# Worked exercise: screening crystals that contain vanadium for a given formation energy

Using RPBE in SIESTA 5.4.2, we calculated the formation energy of one candidate at a time, looking among 12 crystals that contain vanadium for a value of −2.6889 eV/atom within 0.0900 eV/atom.

From earlier calculations, the mean nearest-neighbour distance was available for all candidates, as shown here.

```
candidate         mean nearest-neighbour distance (Å)
Ta2VN3 (P-6m2)                                   2.18
HfVO4 (P-4m2)                                    1.99
Ti3VSi8 (Pmm2)                                   2.51
VC (rock salt)                                   2.09
HfTiV2O8 (P2)                                    1.93
VZn4AlO8 (P2/m)                                  1.92
Ti2Nb2VN5 (I4mm)                                 2.12
VAlCd4O8 (P2/m)                                  2.03
TaVN (P4/nmm)                                    2.15
TaVO5 (Pmn2_1)                                   1.79
HfNbV2O8 (P2)                                    1.98
VMnO4 (Cmmm)                                     1.92
```

Earlier data on crystals that contain vanadium showed a larger mean nearest-neighbour distance mostly paired with a higher formation energy. The next candidate was chosen with this in mind. The search started with HfNbV2O8. Its formation energy was −2.5701 eV/atom. Since the last result was too high, a candidate with a smaller mean nearest-neighbour distance was taken. For HfTiV2O8 (1.93 Å), −2.6465 eV/atom was obtained. With the value inside the tolerance around the target of −2.6889 eV/atom, this crystal was the answer, found after two runs.